At which pressure does the lattice parameter b of Ta2NbVO10 (Pm) come to 3.7614 Å, within 0.0010 Å? We determine this with r2SCAN in VASP 6.6.1. Only the settings 0, 1.5, 3 and 4.5 GPa are open to calculation.

The search begins at 0 GPa, where the result is 3.7801 Å. The value so far is too high. Since pressure usually shortens the lattice parameters, the next run moves to 1.5 GPa, which gives 3.7707 Å. Drawing a straight line through the last two results, we expect the target at about 3.0 GPa. The nearest setting, 3 GPa, yields 3.7613 Å. This is close enough to the target of 3.7614 Å, which ends the search after three runs.